Identifying a crystal among crystals of two elements with a required maximum zone-centre phonon frequency without LO shift

Among 12 crystals of two elements, a crystal with a maximum zone-centre phonon frequency without LO shift of 544.17 cm⁻¹, within 20.00 cm⁻¹, is sought. The candidates are calculated individually with PW91 in GPAW.

The volume per atom of each candidate is known from earlier calculations and is listed below.

\begin{tabular}{lr}
\hline
candidate & volume per atom (Å³) \\
\hline
CaF2 (fluorite) & 13.86 \\
AlNi (CsCl type) & 12.11 \\
LaS (rock salt) & 25.44 \\
RuSi (CsCl type) & 12.75 \\
CsK3 (Fm-3m) & 81.40 \\
Si3N4 (I-43d) & 9.81 \\
CoPt (CsCl type) & 13.75 \\
HfO2 (P4\_2/nmc) & 11.29 \\
InC (P6\_3/mmc) & 16.51 \\
TaC (rock salt) & 11.23 \\
LaTe (rock salt) & 34.01 \\
LaSe (rock salt) & 28.43 \\
\hline
\end{tabular}

Previous calculations on crystals of two elements show that a lower maximum zone-centre phonon frequency without LO shift is mostly found together with a larger volume per atom. The next candidate is chosen with this in mind.

The first result, for LaS, is 252.66 cm⁻¹. The value lies below the target. Moving to a smaller volume per atom, the next choice is Si3N4 (volume per atom: 9.81 Å³), with the result 911.13 cm⁻¹. A linear estimate places the target at a volume per atom of about 18.52 Å³. The closest remaining choice, InC with 16.51 Å³, returns 468.01 cm⁻¹. Drawing a straight line through the last two points gives a volume per atom of approximately 15.36 Å³. Among the candidates not yet calculated, CaF2 (13.86 Å³) is nearest, and it gives 306.57 cm⁻¹. Against expectation, CaF2 gives a value further from the target. Volume per atom evidently does not decide the outcome alone, and the search proceeds. Since the value falls short of the target, the next candidate has a smaller volume per atom. This is TaC (11.23 Å³), which yields 537.72 cm⁻¹. After five runs, TaC is found to meet the target of 544.17 cm⁻¹, with 537.72 cm⁻¹.